Among 10 crystals that contain magnesium, which one has a band gap of 4.49 eV, within 0.10 eV? I find out with PW91 calculations in Elk 10.4.9, one crystal at a time. I took crystal structures that had already been relaxed with PBE.

Below is the mean atomic mass of all candidates, known before the search.

| candidate | structure | mean atomic mass (u) |
|---|---|---|
| TmMg | CsCl type | 96.62 |
| LiMgBi | half-Heusler | 80.08 |
| Na4MgTe2Cl2 | I4/mmm | 49.15 |
| MgZnO2 | P4/mmm | 30.42 |
| MgO | rock salt | 20.15 |
| MgS | wurtzite | 28.18 |
| LiMgSn | half-Heusler | 49.98 |
| Mg3Se2S | I-4m2 | 43.82 |
| LiMgHg | half-Heusler | 77.28 |
| Na4MgTe2BrCl | I4mm | 54.09 |

Earlier results for crystals that contain magnesium show that those with a higher mean atomic mass mostly have a smaller band gap. I use this to choose the next candidate.

1. My first calculation is for Na4MgTe2BrCl, which gives 0.62 eV.
2. Too low. The next candidate should have a lower mean atomic mass, so I pick MgO (20.15 u), which gives 4.55 eV.

This is the crystal I was after, which ends the search.